This search asks which of 9 crystals of four elements reaches a band gap of 7.501 eV, within 0.300 eV. The band gap is computed for a single candidate at each step, with G0W0@PBE in VASP. The crystal structures were relaxed beforehand with PBEsol.

Below, each candidate is listed with its mean atomic mass, which we already know.

```
candidate            mean atomic mass (u)
Cs2NaYCl6 (Fm-3m)                    59.0
HfTiPb2O6 (Amm2)                     73.7
HfSiCO6 (P1)                         35.0
BaCdBiF (P4/nmm)                    119.4
Na3Li3Br2Cl4 (C2/m)                  32.6
Al3GaSb2As2 (P-4m2)                  68.0
SnPbTeSe (R3m)                      133.1
MgScGaC2 (P-4m2)                     32.6
Sc2AlInN4 (P3m1)                     36.0
```

In earlier results for crystals of four elements, mean atomic mass and band gap mostly move in opposite directions: a higher mean atomic mass tends to mean a smaller band gap. Our first calculation is for HfTiPb2O6, and it gives a band gap of 2.717 eV. Since the result is below the target, we pick a crystal with a lower mean atomic mass, namely Na3Li3Br2Cl4 (32.6 u). It gives 7.556 eV. With this result within the tolerance, we have found our crystal after two runs in total.